Calculations with PET-MAD-S 1.6 in UPET were run for AlGa2InO6 (P-3m1) to find the biaxial strain in the (0001) plane giving a density of 5.86 g/cm³, within 0.01 g/cm³. Runs could be carried out only at -1, -0.5, 0, +0.5 and +1 %.

Starting at 0 %, the calculation returned 5.89 g/cm³.

So far the value had been too high. It is established that stretching a crystal usually lowers its density, so +1 % was chosen for the next run, and it gave 5.82 g/cm³.

A straight line through the last two runs reached the target at about +0.43 %. The nearest available setting was +0.5 %, which gave 5.86 g/cm³.

This met the requirement, and no further runs were made.